This search uses HSE06@PBE in GPAW to find out at which strain along a shortest lattice vector under uniaxial stress the minimum direct gap of As4P3Br3 (single layer) comes to 1.484 eV, within 0.020 eV. Structure relaxation was done separately, with PBE, ahead of the calculations reported here. For this, the options are -2.4, -1.2, 0, +1.2 and +2.4 %, with nothing outside that list.

The first run, at 0 %, gives 1.582 eV. Since the result is above the target and one run cannot show the way, the next run is at +2.4 %. It comes out at 1.397 eV. Drawing a straight line through the last two results puts the target near +1.3 %. We run the nearest available setting, +1.2 %, and get 1.492 eV. This result is within tolerance, and the search is done.